Finding the biaxial strain in the (11-20) plane that gives Cd4Hg2Se5S (P3m1) a chosen density

Goal: a density of 6.10 g/cm³ for Cd4Hg2Se5S (P3m1), within 0.01 g/cm³, by choosing the biaxial strain in the (11-20) plane. Method: PBE+D3, run in CP2K 2026.2. Runs are available only at -0.8, 0, +0.8 and +1.6 %.

First run: at −0.8 %, the result is 6.21 g/cm³. At this point the value is too high. A known fact helps here: stretching a crystal usually lowers its density. It points the search toward +0.8 %. The value for +0.8 % is 6.14 g/cm³. By a linear estimate, the target lies at about +1.71 %. The nearest setting available is +1.6 %, which yields 6.10 g/cm³. This falls within the tolerance. No further runs are needed.